You wanted to know which of the 12 crystals with the rock-salt structure has a lattice parameter a of 6.2890 Å, within 0.0800 Å. Since the lattice parameter a has to be calculated for one candidate at a time, I ran them one after another with SevenNet-0 in SevenNet 0.13.0. For every candidate the mean atomic mass was already available, as the table below shows.

\begin{tabular}{lr}
\hline
candidate & mean atomic mass (u) \\
\hline
WC & 98 \\
AlSb & 74 \\
GeSe & 76 \\
InTe & 121 \\
ScSb & 83 \\
ScAs & 60 \\
LiCl & 21 \\
SrS & 60 \\
ScBi & 127 \\
BaTe & 132 \\
CrN & 33 \\
TbAs & 117 \\
\hline
\end{tabular}

The choice was guided by earlier results for crystals with the rock-salt structure, where those with a higher mean atomic mass mostly also have a larger lattice parameter a.

The search began with WC, at 4.3938 Å. To bring the value up, the next candidate needed a higher mean atomic mass, so I took BaTe (132 u), which gave 7.0757 Å. From a straight line through the last two results I estimated a mean atomic mass of about 122 u, and InTe, at 121 u, was the closest one still untried. Its result was 6.3053 Å. This time the result was 6.3053 Å for InTe, close enough to 6.2890 Å, and three runs had been enough.